**Finding the biaxial strain in the (001) plane that gives GaInTeSe (Ima2) the wanted mean nearest-neighbour distance**

This entry tracks the search for the biaxial strain in the (001) plane that brings the mean nearest-neighbour distance of GaInTeSe (Ima2) to 2.815 Å, within 0.002 Å, using r2SCAN calculations in VASP 6.6.1. Keep in mind that results exist only at -3.6, -2.4, -1.2 and 0 %.

A first calculation at 0 % comes out at 2.828 Å. So far the result is too high. We know that stretching a crystal usually moves its atoms apart, so the search moves to −2.4 %. That run gives 2.800 Å. A linear estimate from the last two runs points to about −1.1 %. We use −1.2 %, the closest setting available, and get 2.814 Å. This lands within the tolerance around the target of 2.815 Å, so no further runs are needed.